Task: find the biaxial strain in the (001) plane at which the density of CsSb2Se4 (P-1) reaches 5.28 g/cm³, within 0.01 g/cm³. Each run calculates the density with PBE+D3(BJ) in SIESTA. Only the settings 0, +1, +2 and +3 % are available for runs.

Starting at 0 %, the result is 5.39 g/cm³.

The value is too high, and stretching a crystal usually lowers its density. The next setting is therefore +2 %, with a result of 5.28 g/cm³.

That is close enough to 5.28 g/cm³, and no further runs are made.